I went looking among 10 crystals of four elements for one with a minimum direct gap of 0.487 eV (tolerance 0.100 eV), running VASP with PBEsol on one candidate after another.

Earlier calculations give the mean nearest-neighbour distance for each candidate, as follows:

\begin{tabular}{lrr}
\hline
candidate & structure & mean nearest-neighbour distance (Å) \\
\hline
ScTa2AlO8 & P2 & 1.9287 \\
ZrHfSi2O8 & C222 & 1.8306 \\
AlGa2InAs4 & Amm2 & 2.4756 \\
CsNa2CuTe2 & P4mm & 2.8729 \\
Zn2Cd4Se3S3 & P3m1 & 2.4816 \\
Cd4Te2SeS & P-42m & 2.6339 \\
Cd3Br2Cl2F2 & Fmmm & 2.3745 \\
YSc5GaN7 & Cm & 2.1868 \\
AlGa3In2As6 & Cm & 2.4807 \\
NaIO2F2 & Cmcm & 1.9725 \\
\hline
\end{tabular}

Among crystals of four elements, a larger mean nearest-neighbour distance has mostly gone with a smaller minimum direct gap in earlier results. I let that steer which candidate to try.

First up was NaIO2F2, at 4.330 eV. Too high. Next I took CsNa2CuTe2, whose mean nearest-neighbour distance is larger (2.8729 Å), and got 0.498 eV. That makes this the crystal I was after, matching 0.487 eV closely enough.